Here 11 single layers are searched for an ionisation energy of 5.15 eV, within 0.04 eV, with one candidate at a time calculated by SCAN in VASP. Before these calculations, the structures were relaxed with another method, LDA.

Listed below is the band gap of each candidate, taken from earlier calculations.

| candidate | band gap (eV) |
|---|---|
| BiSbSe3 | 0.8 |
| WMoTe4 | 1.3 |
| WMoSeS3 | 1.9 |
| WMoS4 | 2.0 |
| Zr2PtSnSe8 | 0.6 |
| W3MoSe2S6 | 1.9 |
| BiSbTe3 | 0.9 |
| WMoSe3S | 1.8 |
| CrGeTe3 | 0.3 |
| CrSnTe3 | 0.2 |
| Mo2SeS3 | 1.9 |

Since earlier results for single layers show a larger band gap mostly going with a higher ionisation energy, the candidates are chosen accordingly.

The first candidate is W3MoSe2S6, and its ionisation energy comes out as 5.75 eV.

With the result above the target, BiSbTe3 is chosen for its smaller band gap of 0.9 eV. It gives 5.15 eV.

Since this is within the tolerance of the target value, this crystal is the one that was looked for, found after two runs.